Matching a target band gap within crystals that contain lithium

Using r2SCAN in VASP 6.6.1, we calculate the band gap of 10 crystals that contain lithium one by one until one comes within 0.1 eV of 1.2 eV.

We start from the formation energy of the candidates, which earlier calculations have already provided.

<table>
<tr><th>candidate</th><th>formation energy (eV/atom)</th></tr>
<tr><td>LiTiAlPd (F-43m)</td><td>−0.62</td></tr>
<tr><td>Li2SeS (P6_3mc)</td><td>−1.05</td></tr>
<tr><td>LiO (rock salt)</td><td>−1.01</td></tr>
<tr><td>LiInO2 (P6_3/mmc)</td><td>−1.86</td></tr>
<tr><td>LiAl2 (fluorite)</td><td>0.23</td></tr>
<tr><td>Li3PdOs3O8 (R-3m)</td><td>−1.04</td></tr>
<tr><td>Rb2Li2SeS (Pmm2)</td><td>−1.40</td></tr>
<tr><td>Li2TaNbO6 (Pmm2)</td><td>−2.81</td></tr>
<tr><td>SrCa5Li3Pt3 (Cm)</td><td>−0.53</td></tr>
<tr><td>Li2AgBi (Heusler)</td><td>−0.36</td></tr>
</table>

Among crystals that contain lithium, a higher formation energy has mostly gone together with a smaller band gap in earlier results, which helps guide the choice here.

Our first calculation is for Li2AgBi. The result is 0.0 eV. That is too low, so we pick a crystal with a lower formation energy next: Li2SeS, whose formation energy is −1.05 eV/atom. It gives 0.8 eV. A linear estimate from the last two results points to a formation energy of roughly −1.40 eV/atom. The closest remaining candidate is Rb2Li2SeS, at −1.40 eV/atom, which gives 3.1 eV. The search ends here. From the numbers so far and the rule guiding the search, the crystal we want needs a formation energy somewhere between −1.40 eV/atom and −1.05 eV/atom. None of the candidates still untested falls in that range, so we are stopping. The best we saw was Li2SeS, with 0.8 eV.